## Selection of crystals that contain copper by maximum zone-centre phonon frequency without LO shift

Which of 11 crystals that contain copper has a maximum zone-centre phonon frequency without LO shift of 192 cm⁻¹, within a tolerance of 9 cm⁻¹? To answer this, the maximum zone-centre phonon frequency without LO shift is computed for each candidate in turn with PET-MAD-S 1.6+D3(BJ) in UPET. The mean nearest-neighbour distances of the candidates are known from previous calculations and are given below.

| candidate | structure | mean nearest-neighbour distance (Å) |
|---|---|---|
| GaCuW2O8 | P2 | 1.87 |
| YCuTe2 | P3m1 | 2.69 |
| GaCuBr2Cl2 | Cm | 2.40 |
| Cu2WSe2S2 | Cmm2 | 2.28 |
| Cu2WSe2S2 | Fmm2 | 2.29 |
| Zn2InCuSe4 | I-42m | 2.44 |
| CsNa2CuTe2 | P4mm | 2.88 |
| AlCuBr2Cl2 | Cm | 2.40 |
| CuCl | P4/nmm | 2.37 |
| CuAgBrCl | P3m1 | 2.40 |
| GaCd2CuS4 | I-42m | 2.35 |

For crystals that contain copper, the maximum zone-centre phonon frequency without LO shift has been found in most cases to decrease as the mean nearest-neighbour distance increases, which informs the selection of the next candidate.

The search begins with AlCuBr2Cl2, for which the calculation gives 382 cm⁻¹. Since the value exceeds the target, the search turns to a crystal with a larger mean nearest-neighbour distance, namely YCuTe2 (2.69 Å). The result is 192 cm⁻¹. The result matches the target of 192 cm⁻¹, so this crystal is the one sought, found after two runs.